Selection of a crystal by elastic constant C12 from crystals that contain magnesium

This search runs through 10 crystals that contain magnesium one at a time, calculating the elastic constant C12 with PET-OMAD-S in UPET, until one gives 22.7 GPa within 2.0 GPa.

Known values of the volume per atom, from previous calculations, for all candidates:

| candidate | volume per atom (Å³) |
|---|---|
| Mg2Ge (antifluorite) | 21.427 |
| Mg3Cu3As4 (P-43m) | 19.587 |
| Mg2Sn2As3 (R3m) | 22.856 |
| MgCO3 (R-3c) | 9.307 |
| MgZnCd4Te4Se2 (P3m1) | 30.772 |
| Y3Mg2In (P-3m1) | 26.026 |
| MgCd2Te3 (I-4m2) | 33.942 |
| Sr2MgWS6 (I4/m) | 21.418 |
| Na4MgCd (I422) | 30.687 |
| LiMgPtSn (F-43m) | 16.485 |

Earlier results for crystals that contain magnesium show that those with a larger volume per atom mostly have a lower elastic constant C12. This guides the choice of candidates.

Run 1: Mg2Sn2As3, with an elastic constant C12 of 33.8 GPa. This is too high, so the next candidate has a larger volume per atom: Y3Mg2In, with 26.026 Å³. It gives 29.8 GPa. Fitting a straight line to the last two points places the target near a volume per atom of 31.653 Å³. MgZnCd4Te4Se2, with 30.772 Å³, is nearest among those left and yields 33.1 GPa. With MgZnCd4Te4Se2, the value moved away from the target instead of toward it. The volume per atom is only a rough guide. The search proceeds. Since the value is above the target, the search moves to a larger volume per atom. MgCd2Te3, at 33.942 Å³, yields 23.5 GPa. This matches 22.7 GPa within the tolerance. The search ends here.